Target: a mean nearest-neighbour distance of 2.710 Å for ZrInCu2 (Heusler), within 0.002 Å, to be reached by adjusting the pressure. Runs use PBEsol in VASP. Runs are possible only at 0, 2, 4, 6 and 8 GPa.

Run one is at 2 GPa and gives 2.735 Å. Next run: 4 GPa, chosen because the value is too high and pressure usually brings the atoms closer together. It gives 2.722 Å. Drawing a straight line through the last two results puts the target near 5.8 GPa. Next run at 6 GPa, the nearest available, gives 2.711 Å. Target reached within the tolerance after three runs, so no further runs are needed.